We want to find the pressure at which the mean nearest-neighbour distance of Ga3In2P5 (R3m) reaches 2.38 Å, within 0.01 Å. We answer this with calculations using PBEsol in the unnamed plane-wave code. The runs are limited to 0, 2, 4 and 6 GPa.

We start at 6 GPa. The result is 2.35 Å.

The result was too low, so the setting had to change. From physics, pressure usually brings the atoms closer together. This points to 2 GPa, which gave 2.38 Å.

So the target of 2.38 Å is met within the tolerance. It took two runs.